This search looks among 13 chlorine-doped crystals for a change in volume per atom of −1.7 %, within 0.3 %, calculating one candidate at a time with PET-OMat-S in UPET 0.3.1.

Earlier calculations give the distance to the site's neighbours for each candidate, as listed below.

```
candidate   crystal structure                                                               defect  mean distance to neighbours (Å)
GeO2                   rutile                                           Cl-doped, cell of 24 atoms                             2.31
CdCu2GeS4              Pmn2_1                                           Cl-doped, cell of 32 atoms                             2.60
Ge2SnTe2Se               P3m1                                           Cl-doped, cell of 24 atoms                             3.08
TiWC2                    R-3m                                           Cl-doped, cell of 52 atoms                             2.51
ZrHfC2                   R-3m                                           Cl-doped, cell of 64 atoms                             2.52
SrLi4Se2I2             P4/mmm                                           Cl-doped, cell of 36 atoms                             3.18
Zr3HfSi4S4               I4mm                                           Cl-doped, cell of 24 atoms                             2.77
CaS                      R-3m  Cl-doped, +1.2% biaxial strain in the (111) plane, cell of 32 atoms                             2.97
Zr2CN                    R-3m                                           Cl-doped, cell of 32 atoms                             2.53
GeSnO4                   Cmmm                                           Cl-doped, cell of 24 atoms                             2.38
CdBiS2Br                 C2/m                                           Cl-doped, cell of 30 atoms                             2.91
IrSbS                  Pmn2_1                                           Cl-doped, cell of 24 atoms                             2.64
BN                zinc blende                                           Cl-doped, cell of 32 atoms                             1.89
```

In earlier results for chlorine-doped crystals, crystals with a larger distance to the site's neighbours mostly show a smaller change in volume per atom, and the candidates are chosen accordingly.

Cl-doped Zr2CN is the first candidate. Its change in volume per atom is 2.2 %. Since the result is too high, Cl-doped Ge2SnTe2Se is chosen for its larger distance to the site's neighbours (3.08 Å). It gives 0.6 %. Too high. Next comes Cl-doped SrLi4Se2I2, whose distance to the site's neighbours is larger at 3.18 Å, and it gives −1.6 %. Here the result falls within the tolerance, identifying this crystal as the one looked for.